# Which of the crystals of three elements has the wanted static permittivity

The task was to find a crystal with a static permittivity of 11.27, within 1.00, among 13 crystals of three elements. Calculations used PBEsol in VASP, one crystal after another.

Earlier calculations gave the band gap of each candidate. The table lists them.

```
candidate,structure,band gap (eV)
InPO4,Cmcm,2.498
MgCdSe2,I-42d,1.488
Mg3ZnF8,Immm,5.356
Y2Hf2O7,C2/m,4.327
CaLa2S4,I-42d,1.932
Th2TeN2,I4/mmm,1.501
Zn4Se3S,P-43m,1.387
ZrSiO4,P-6m2,4.980
Na2HCl,R-3m,3.879
Al3InN4,Pm-3m,1.940
Cs3AgO,P6_3/mmc,1.483
SiGe3O8,Immm,2.258
BaTeO4,I4_1/a,2.543
```

Among crystals of three elements, a larger band gap had mostly gone with a lower static permittivity in earlier results. We used this to choose.

We started with Th2TeN2. It gave 31.07. That was too high. So a crystal with a larger band gap came next: Na2HCl, with 3.879 eV. It gave 8.90. The value fell short, so we moved to a smaller band gap. BaTeO4, at 2.543 eV, gave 11.15. This was the one. It met the target of 11.27, and the search ended after three runs.